## Searching films with (11-20) faces for a given electron affinity

Which crystal, of 9 films with (11-20) faces, reaches an electron affinity of 4.05 eV, within 0.08 eV? Candidates are calculated singly with PBE in GPAW 26.7.0.

Each candidate's mean nearest-neighbour distance is already known from earlier calculations, as listed below.

| candidate | crystal structure | film | mean nearest-neighbour distance (Å) |
|---|---|---|---|
| Al2PN(11-20) | P3m1 | 7.0 Å | 1.98 |
| InAlSb2(11-20) | P3m1 | 9.1 Å | 2.72 |
| Si3C(11-20) | P3m1 | 3.4 Å | 1.91 |
| In2SbP(11-20) | R3m | 4.4 Å | 2.60 |
| AlInSbAs(11-20) | R3m | 8.7 Å | 2.60 |
| Pb2TeSe(11-20) | R-3m | 4.5 Å | 2.91 |
| Ti2NCl(11-20) | P-6m2 | 4.5 Å | 2.13 |
| Cs2RbNaI4(11-20) | – | 11 Å, Na at the surface | 3.40 |
| Cs2RbTlI4(11-20) | – | 11 Å, Tl at the surface | 3.57 |

The choice is guided by earlier results for films with (11-20) faces: where the mean nearest-neighbour distance is larger, the electron affinity is mostly smaller. Cs2RbNaI4(11-20) comes first. Its electron affinity is 2.03 eV. The last result is too low. A smaller mean nearest-neighbour distance points to Ti2NCl(11-20) (2.13 Å), which gives 4.10 eV. A match. Search finished after two runs.